## Search among crystals of three elements for a crystal with a given band gap

Among 10 crystals of three elements, a crystal with a band gap of 6.0 eV, within 0.2 eV, was sought. Candidates were calculated one after another using HSE06@PBE in GPAW 26.7.0. The crystal structures had been relaxed with r2SCAN before these calculations.

For each candidate, the mean atomic mass was known beforehand:

```
candidate  structure  mean atomic mass (u)
Cs3AuGe4        Pmmn                 110.8
InAlSb2          R3m                  96.3
RbLaS2          R-3m                  72.1
SrAl2Se4        Cccm                  65.4
Ca3As2O8        R-3m                  30.6
GaAlAs2           P1                  61.6
RbAsF6           R-3                  34.3
Ag3SCl            R3                  78.2
CaMg2As2       P-3m1                  47.7
W3MoO12         Pmmm                  52.5
```

In earlier results for crystals of three elements, a smaller band gap was mostly found where the mean atomic mass was higher. This trend guided the search.

1. The first candidate was Cs3AuGe4, with a band gap of 1.3 eV.
2. To bring the value up toward the target, GaAlAs2 was taken next for its lower mean atomic mass of 61.6 u. The result was 1.8 eV.
3. The result was below the target, so the next candidate had a lower mean atomic mass. This was Ca3As2O8 (30.6 u), which gave 6.0 eV.

This crystal was within the tolerance of the target, and the search ended after three runs.